# Strain along [111] under uniaxial stress as a control on the density of BaTiO3 (cubic perovskite)

The task is to find the strain along [111] under uniaxial stress at which the density of BaTiO3 (cubic perovskite) reaches 6.049 g/cm³, within 0.005 g/cm³, using r2SCAN calculations in VASP. Runs are possible at -1, 0, +1 and +2 % only, so the answer has to be one of these settings.

With the setting at 0 %, the first result is 6.013 g/cm³. The value so far is too low. Since stretching a crystal usually lowers its density, the next setting is -1 %, which gives 6.048 g/cm³. With this value inside the tolerance, the search stops after two runs.